Calculations with HSE06, performed in the unnamed code for one candidate at a time, are used to find which of 11 crystals of space group C2 has a minimum direct gap of 5.149 eV to within 0.200 eV. Prior to these calculations, all structures were relaxed with PBE.

The mean atomic mass of each candidate is already known and is listed below.

```
candidate  mean atomic mass (u)
Ga3In2Sb5                   105
Nb2S5                        49
YSc4AlN6                     32
ZnHg2Te3                    142
Ga3In2As5                    81
Ga3In2P5                     59
LaB3O6                       27
YScSi2O7                     27
Ga3In2N5                     51
ScInSi2O7                    30
ScAlSi2O7                    22
```

The choice of candidates is guided by earlier results for crystals of space group C2, in which a higher mean atomic mass mostly accompanies a smaller minimum direct gap.

1. The first candidate is Ga3In2As5, with a calculated minimum direct gap of 0.585 eV.
2. As the result falls short of the target, the next candidate should have a lower mean atomic mass. ScAlSi2O7, at 22 u, is chosen and yields 6.551 eV.
3. A straight line through the last two results puts the target at a mean atomic mass of about 36 u. Of the remaining candidates, YSc4AlN6 comes closest, at 32 u, and gives 2.205 eV.
4. This is too low, so a crystal with a lower mean atomic mass is taken next. The choice is LaB3O6, with a mean atomic mass of 27 u, and it gives 6.939 eV.
5. As the result exceeds the target, the next candidate should have a higher mean atomic mass. ScInSi2O7, at 30 u, is chosen and yields 5.243 eV.

It is thus the crystal that was sought, and the search ends here.